We search 13 crystals that contain antimony for a crystal with a Debye temperature of 271 K, accepting deviations up to 6 K. Each candidate is calculated separately with PET-MAD-S 1.6 in UPET 0.3.1. Already available for every candidate is the mean atomic mass, listed in the following table.

```
candidate,structure,mean atomic mass (u)
K2Ge2SbP,P3m1,63
Al2Ga2Sb3As,R3m,79
Al3SbAs2,P2/m,59
AlInSbAs,P3m1,85
AlIn2Sb3,P-3m1,104
GaIn6Sb7,R3m,115
Al2In2SbAs3,Pmm2,79
Na2CuSbI6,P4/m,99
AlGaIn2Sb4,Pmm2,102
Nb6BiSb,Pm-3,111
CuAuSnSb,P3m1,125
AlSb,zinc blende,74
Al3SbPN,P3m1,41
```

Among crystals that contain antimony, a higher mean atomic mass has in earlier results mostly gone together with a lower Debye temperature. The search uses this to decide which candidate to try. The search starts with Al3SbAs2, whose Debye temperature is calculated to be 347 K. The result is above the target, so we continue with AlInSbAs, a candidate with a higher mean atomic mass (85 u), and obtain 247 K. Since the result lies below the target, we turn to a crystal with a lower mean atomic mass, namely AlSb at 74 u. It gives 270 K. This crystal thus meets the target within the tolerance, which concludes the search after three runs.